We screened 12 point defects in crystals that contain oxygen for a substitution energy of 1.3 eV, within 0.2 eV, by calculating one candidate at a time with SevenNet-l3i5 in SevenNet.

For each candidate, the change in volume per atom had been obtained in earlier calculations. These values are shown below.

```
candidate,crystal structure,defect,change in volume (%)
Y2CO,R-3m,"Cl-doped, cell of 28 atoms",3.3
Mg3Zn2O5,R-3m,"P-doped, cell of 40 atoms",3.7
BaTiB2O6,R-3,"Sb-doped, cell of 40 atoms",2.3
HfPbO3,Pbam,"Al-doped, cell of 40 atoms",-2.1
YGaO3,Pnma,"P-doped, cell of 40 atoms",3.9
TiNbIr2O8,Cmmm,"N-doped, cell of 24 atoms",1.1
SrTiO3,P4/mbm,"H-doped, cell of 30 atoms",0.3
HfO2,P4_2/nmc,"Zr-doped, cell of 24 atoms",0.6
MgZn2O3,Cmc2_1,"Sb-doped, cell of 24 atoms",4.0
RuO2,P4_2/mnm,"Si-doped, cell of 24 atoms",3.7
InHO2,Pmn2_1,"P-doped, cell of 32 atoms",6.0
SiGeSn2O8,Cmmm,"In-doped, cell of 24 atoms",0.8
```

Candidates were chosen according to earlier findings for point defects in crystals that contain oxygen, in which a larger change in volume per atom mostly accompanied a higher substitution energy.

The search started with Zr-doped HfO2 and obtained 0.6 eV. The result fell short of the target, so a candidate with a larger change in volume per atom was calculated next. For N-doped TiNbIr2O8, with 1.1 %, the result was 2.7 eV. From a straight line through the two latest results, the target was expected near a change in volume per atom of 0.8 %. We therefore calculated In-doped SiGeSn2O8, with 0.8 %, and obtained 1.4 eV. This crystal was accordingly the one sought, and no further candidates were examined after three runs.